### Picking a crystal by formation energy from crystals that contain tungsten

Question: which of the 10 crystals that contain tungsten has a formation energy of −0.810 eV/atom, within 0.030 eV/atom? I calculate the formation energy with PET-MAD-S 1.6+D3(BJ) in UPET, one candidate at a time.

I collect the mean nearest-neighbour distance of each candidate from earlier calculations in the table below.

```
candidate  structure  mean nearest-neighbour distance (Å)
WMoTeS3           Cm                                 2.45
WS2              R3m                                 2.41
WSeS           P-6m2                                 2.47
W2Se3S            Cm                                 2.46
W2MoSe2S4         Cm                                 2.43
W2MoGe6         C222                                 2.63
W2TeSe2S        P3m1                                 2.52
WTeSe          P-6m2                                 2.63
WMo2S6            Cm                                 2.40
WMo3S8          Pmm2                                 2.40
```

Earlier results for crystals that contain tungsten show that those with a larger mean nearest-neighbour distance mostly have a higher formation energy. I use this to choose the next candidate. For WMo3S8, the first candidate, the formation energy is −1.057 eV/atom. That is below the target. I move to a larger mean nearest-neighbour distance and take W2Se3S (2.46 Å), which gives −0.728 eV/atom. Linear estimate: a mean nearest-neighbour distance of about 2.45 Å. Among the remaining crystals WMoTeS3 comes closest at 2.45 Å. It gives −0.817 eV/atom. That is the one. I stop here.